Calculations with GFN1-xTB in tblite are used to find the biaxial strain in the (0001) plane at which the maximum zone-centre phonon frequency without LO shift of WMoSe4 (P-6m2) comes to 288.4 cm⁻¹, within 0.8 cm⁻¹. Runs are possible at 0, +1.2, +2.4 and +3.6 %, and not at any setting in between.

A first run is made at 0 %. It gives 304.8 cm⁻¹. The search began at the edge of the available settings, where the result came out too high. This leaves one direction open, and the run with +1.2 % gives 299.6 cm⁻¹. A straight line through the last two runs reaches the target at about +3.8 %. The nearest available setting is +3.6 %, which gives 288.7 cm⁻¹. This is within the tolerance of the target, so the search ends after three runs.